## Target mean nearest-neighbour distance among crystals that contain aluminium

Target: mean nearest-neighbour distance of 2.7748 Å (tolerance 0.0300 Å). Candidates: 10 crystals that contain aluminium. Method: PBEsol, Quantum ESPRESSO, one candidate per run.

Known values of mean atomic mass for all candidates:

| candidate | structure | mean atomic mass (u) |
|---|---|---|
| TaNbAl6 | P4/mmm | 54.5 |
| Al3Ga3As2N4 | Pmm2 | 41.3 |
| Y2Al3Cd3 | P-6m2 | 74.5 |
| Al4As3P | P-43m | 45.5 |
| Ti6AlBSb | P-6 | 49.6 |
| ZnAl4Ag2Pd | Amm2 | 61.9 |
| ZrAl2Ru | F-43m | 61.6 |
| TiTaAl2 | Amm2 | 70.7 |
| YAlN2 | I4_1/amd | 36.0 |
| Al2Os | I4/mmm | 81.4 |

Among crystals that contain aluminium, a higher mean atomic mass has mostly gone with a larger mean nearest-neighbour distance in earlier results, and the search uses this.

First calculated: Al4As3P, with a mean nearest-neighbour distance of 2.4140 Å. The result falls short of the target. The next choice, ZrAl2Ru, has a higher mean atomic mass of 61.6 u and gives 2.7295 Å. Linear estimate from the last two results: mean atomic mass ≈ 63.9 u. Nearest remaining candidate: ZnAl4Ag2Pd (61.9 u), result 2.6282 Å. ZnAl4Ag2Pd does not follow the rule of thumb: its result lies further from the target. Mean atomic mass alone does not determine the outcome. Since the value is below the target, TiTaAl2 is chosen for its higher mean atomic mass (70.7 u). Result: 2.7930 Å. This is the crystal being searched for, and the search ends.